**Selecting from crystals that contain tin a crystal with a wanted mean nearest-neighbour distance**

Task: search 12 crystals that contain tin for a mean nearest-neighbour distance of 2.19 Å within 0.03 Å, running PBE in VASP for one candidate at a time. For each candidate, the mean atomic mass is given:

| candidate | structure | mean atomic mass (u) |
|---|---|---|
| Mn6AlSn | P-6m2 | 59 |
| SrSnBi2 | I4/mmm | 156 |
| Ge5SnN8 | Pm | 42 |
| BaZr2SnO6 | Pmm2 | 53 |
| Ni3Cu3Sn2 | Pmm2 | 76 |
| SnC | R3m | 65 |
| Na6Sn2S7 | C2/c | 40 |
| ZrSi2SnSO7 | Cm | 34 |
| SnO2 | C222_1 | 50 |
| YMn6Si2Ge2Sn2 | P6/mmm | 66 |
| Ge2SnC2 | R3m | 58 |
| Rb2Sn2O3 | R-3m | 65 |

Earlier results for crystals that contain tin show that a higher mean atomic mass mostly goes with a larger mean nearest-neighbour distance. This guides the choice.

First, Ni3Cu3Sn2. Its mean nearest-neighbour distance comes out as 2.61 Å. The result is above the target, so we move to a lower mean atomic mass and take SnO2, at 50 u. Result: 1.95 Å. The last two results, on a straight line, meet the target at a mean atomic mass of about 59 u. Nearest among those left: Mn6AlSn, 59 u, giving 2.53 Å. Linear estimate from the last two results: a mean atomic mass of about 54 u. The closest remaining candidate is BaZr2SnO6, at 53 u. It gives 2.17 Å. This crystal meets the tolerance and ends the search.